### Looking through single layers for a given electron affinity

I looked for a crystal among 12 single layers whose electron affinity is 4.09 eV, allowing 0.10 eV either way, using PBEsol in PySCF on one candidate at a time. The band gap of each candidate is known from earlier calculations:

```
candidate   band gap (eV)
Bi2S3                 1.0
Hf4Se3S5              0.7
As2S3                 2.0
MnBiSbTe4             0.5
Bi2Te3                0.9
BN                    4.6
Hf2Se3S               0.5
Pt3TeSe3S2            1.4
SnBi2Te4              0.6
GeS                   1.2
Hf4SeS7               1.0
Sb2O3                 3.4
```

I rely on a trend seen in earlier results for single layers: those with a larger band gap mostly have a smaller electron affinity.

For As2S3, the first candidate, I get 3.53 eV.

To bring the value up I go to a smaller band gap: Pt3TeSe3S2 at 1.4 eV gives 4.14 eV.

That matches the target of 4.09 eV, so the search ends here after two runs.